I used r2SCAN+D3(BJ) in the unnamed code to find which of 9 crystals of space group Fm-3m reaches a mean nearest-neighbour distance of 1.947 Å. The tolerance was 0.020 Å, and each run covered one candidate. Below is the mean atomic mass of each candidate, known before the search.

| candidate | mean atomic mass (u) |
|---|---|
| Ba2AlRuO6 | 49.87 |
| Sc6In2O | 57.26 |
| TiCd2SiO6 | 39.68 |
| Sr2ZrPdO6 | 46.89 |
| KLiTa2O6 | 50.39 |
| Ba2LaSbO6 | 63.13 |
| Ca2TiSiO6 | 25.21 |
| Ba2LuSbO6 | 66.74 |
| Cs2PdI6 | 125.96 |

Earlier results tell us something about crystals of space group Fm-3m. When the mean atomic mass is higher, the mean nearest-neighbour distance is mostly larger too. I relied on that.

I started with Ba2LuSbO6, which gives 2.200 Å. Too high, so I picked Sr2ZrPdO6, whose mean atomic mass is lower at 46.89 u. Its result is 2.147 Å. The result is above the target. I moved to a crystal with a lower mean atomic mass, Ca2TiSiO6 with 25.21 u. It comes out at 1.954 Å. That matches the target of 1.947 Å. The search ends with this crystal, after three runs.